Among 11 crystals that contain gallium, which one reaches a density of states at the Fermi level of 0.36 states/eV per atom within 0.02 states/eV per atom? r2SCAN calculations in the unnamed plane-wave code test one candidate at a time. Structural relaxation preceded these calculations and used PBEsol.

The mean atomic mass of the candidates, known in advance, is listed below.

```
candidate    structure  mean atomic mass (u)
CsYGa4H4          P2/m                 50.47
Gd2GaAu2Sb       P-6m2                149.99
Ga9Pb               C2                 83.47
Gd2GaAu2Bi       P-6m2                164.52
EuAlGa2Pt         Imm2                102.69
Gd2GaAu2As       P-6m2                142.18
Nd2GaAu2Bi       P-6m2                160.19
CsSrGa4H4         P2/m                 50.35
Ga2Pd3PtGe2         Pm                 99.88
Gd2GaAu2P        P-6m2                134.86
CsEuGa4H4         P2/m                 56.78
```

For crystals that contain gallium, earlier results link a higher mean atomic mass to a higher density of states at the Fermi level in most cases. The choice of the next candidate follows this trend.

1. The first candidate is Nd2GaAu2Bi, with a density of states at the Fermi level of 1.51 states/eV per atom.
2. The value is too high. With a lower mean atomic mass of 50.35 u, CsSrGa4H4 is next and gives 0.13 states/eV per atom.
3. Drawing a straight line through the last two results gives a mean atomic mass of about 68.66 u. CsEuGa4H4, with 56.78 u, lies nearest and yields 0.36 states/eV per atom.

This crystal meets the target of 0.36 states/eV per atom within the tolerance and is the one that was looked for.